## Search for the biaxial strain in the (0001) plane that gives SiC (P6_3mc) the wanted volume per atom

Calculations with SevenNet-0 (SevenNet 0.13.0) were used to establish which biaxial strain in the (0001) plane brings the volume per atom of SiC (P6_3mc) to 10.11 Å³, with a tolerance of 0.02 Å³. Only the settings -2.4, -1.6, -0.8 and 0 % were accessible in the calculations.

The search begins at 0 %, where the result is 10.50 Å³. Given that stretching a crystal usually gives it more volume, and that the value so far is too high, the next setting is -1.6 %. It gives 10.24 Å³. The linear estimate based on the last two runs is about -2.40 %. Running at the nearest available setting, -2.4 %, yields 10.11 Å³. Since this is within the tolerance, no further runs are needed, and the search is complete after three runs.